The exercise asked which of 16 crystals of two elements had a density of 4.3 g/cm³, within 0.3 g/cm³. The density was calculated with PW91 in SIESTA 5.4.2, one candidate at a time.

For every candidate, the mean atomic mass had been known beforehand. The table below gave it.

| candidate | mean atomic mass (u) |
|---|---|
| CoAs (NiAs type) | 66.93 |
| NiSb (NiAs type) | 90.23 |
| Si3N4 (Fd-3m) | 20.04 |
| GaSb (wurtzite) | 95.74 |
| AuPt3 (Cu3Au type) | 195.55 |
| InAg (P4/mmm) | 111.34 |
| TaCo3 (Cu3Au type) | 89.44 |
| NiCu3 (Cu3Au type) | 62.33 |
| MnZn (CsCl type) | 60.16 |
| ZrAl3 (Cu3Au type) | 43.04 |
| Ni3C (R-3c) | 47.02 |
| AlNi (CsCl type) | 42.84 |
| LuH2 (fluorite) | 59.00 |
| RuSi2 (fluorite) | 52.41 |
| CaCl2 (Pnnm) | 36.99 |
| Ta2Cl (C2/m) | 132.45 |

For crystals of two elements, earlier results indicated that a higher mean atomic mass mostly went with a higher density. We used this to choose among the candidates.

A first run was made for Ni3C, giving 7.9 g/cm³.

Being too high, the result led to the choice of Si3N4, a crystal with a lower mean atomic mass of 20.04 u, which yielded 3.9 g/cm³.

According to a straight line through the two latest points, the target corresponded to a mean atomic mass near 22.74 u. We chose CaCl2, whose mean atomic mass of 36.99 u came closest, and obtained 2.1 g/cm³.

For CaCl2, the result went the wrong way despite the rule of thumb. Clearly mean atomic mass was not all that mattered, and the search continued. Since the value was below the target, the search moved to a higher mean atomic mass with ZrAl3, at 43.04 u, which gave 4.1 g/cm³.

With the value inside the tolerance around the target of 4.3 g/cm³, this crystal was the answer, found after four runs.